Problem: determine the strain along [0001] under uniaxial stress that gives ZnO (wurtzite) a volume per atom of 11.920 Å³ ± 0.004 Å³. Method: PBEsol, as run in VASP 6.6.1. Only the settings 0, +0.75, +1.5 and +2.25 % can be computed.

The first run, at 0 %, gives 11.859 Å³. The value so far is too low. Since stretching a crystal usually gives it more volume, the next setting is +1.5 %, which gives 11.917 Å³. This agrees with the target of 11.920 Å³ to within the tolerance, which ends the search after two runs.